## ScTaB2 (Pmn2_1): transverse strain controlled by strain along [010] under uniaxial stress

The aim was to find the strain along [010] under uniaxial stress for which the transverse strain of ScTaB2 (Pmn2_1) equals 0.11 % within 0.02 %. All runs used PET-MAD-S 1.6 in UPET. Calculations are available only at the following settings: -1.5, -0.75, +0.75 and +1.5 %.

We began at -1.5 %, which yields 0.22 %. Because a crystal that is stretched in one direction usually shrinks across it, a value that is too high indicates on which side the target lies. The next run was therefore made at +0.75 % and yielded -0.11 %. Drawing a straight line through the two most recent runs gives an estimate of about -0.75 %. The nearest setting available is -0.75 %, which yields 0.11 %. The tolerance is thus satisfied, and the search terminates after three runs.